**A search of sheets that contain oxygen for a prescribed ionisation energy**

One of 11 sheets that contain oxygen is to be identified whose ionisation energy comes to 5.48 eV, within 0.20 eV. The candidates are calculated in turn with vdW-DF-C09 in SIESTA. The following table lists the candidates together with their mean nearest-neighbour distance, taken from earlier calculations.

| candidate | form | mean nearest-neighbour distance (Å) |
|---|---|---|
| MgPb3O4 | 2 layers | 2.15 |
| IO3 | single layer | 1.93 |
| MoSnO5 | 2 layers | 1.89 |
| ZnMoO4 | single layer | 1.85 |
| BrO3 | single layer | 1.75 |
| CrClO | 2 layers | 2.08 |
| SnO | 2 layers | 2.26 |
| PbO | 2 layers | 2.35 |
| YIO | 2 layers | 2.60 |
| PtO2 | turned 180°, O over O | 2.04 |
| MoO3 | single layer | 1.78 |

Among sheets that contain oxygen, a larger mean nearest-neighbour distance has mostly gone with a lower ionisation energy in earlier results, and the choice is made accordingly.

The first calculation, for MoO3, yields an ionisation energy of 8.37 eV. Too high a result calls for a larger mean nearest-neighbour distance. The candidate SnO, at 2.26 Å, gives 4.42 eV. A linear estimate from the last two results puts the target near a mean nearest-neighbour distance of 2.13 Å. The closest remaining candidate is MgPb3O4, with 2.15 Å, which yields 4.31 eV. Against the expected tendency, MgPb3O4 lies further from the target than the previous candidate. The mean nearest-neighbour distance is thus not the only factor, and the search goes on. Being below the target, the result points to a crystal with a smaller mean nearest-neighbour distance. For IO3, with 1.93 Å, the calculation gives 8.07 eV. The last two results, connected by a straight line, point to a mean nearest-neighbour distance of about 2.08 Å. The next candidate is therefore CrClO, whose mean nearest-neighbour distance of 2.08 Å is closest. Its result is 5.58 eV. The crystal sought has thereby been found, after five runs in total.